**Searching crystals that contain magnesium for the desired formation energy**

The aim here is to find which of 13 crystals that contain magnesium has a formation energy of -0.5781 eV/atom within 0.1000 eV/atom, calculating the formation energy with MACE-MPA-0+D3(BJ) in MACE for one candidate at a time.

The candidates are listed below together with their mean atomic mass, known in advance.

```
candidate       structure  mean atomic mass (u)
MgZnSi2O6              R3                 24.18
MgZrAl2O6             R32                 26.55
Li2MgTa2O7         I4/mmm                 42.67
Mg2Zn4Ga3InO12         Pm                 37.55
MgZn2CdS4              Pm                 49.46
Mg3TeO6               R-3                 29.65
MgSiSb2            Pna2_1                 73.98
Mg2Cd4Te5Se            Cm                101.27
MgAg2GeS4            Ama2                 55.11
MgHfAl2O6             R32                 35.28
MgZn3O4                Cm                 35.56
Mg6SiGeSn            Imm2                 40.58
Mg4SiGeO8           F-43m                 23.28
```

For crystals that contain magnesium, previous results indicate that the formation energy is mostly higher when the mean atomic mass is higher, and the search made use of this. MgHfAl2O6 is taken first, and its formation energy comes to -3.2099 eV/atom. The value is too low, which points to a crystal with a higher mean atomic mass, and MgSiSb2, whose mean atomic mass is 73.98 u, yields 0.0219 eV/atom. To bring the value down, the search moves to a lower mean atomic mass and takes MgAg2GeS4 (55.11 u), which gives -0.5859 eV/atom. That matches -0.5781 eV/atom within the tolerance, so this crystal is the one being looked for.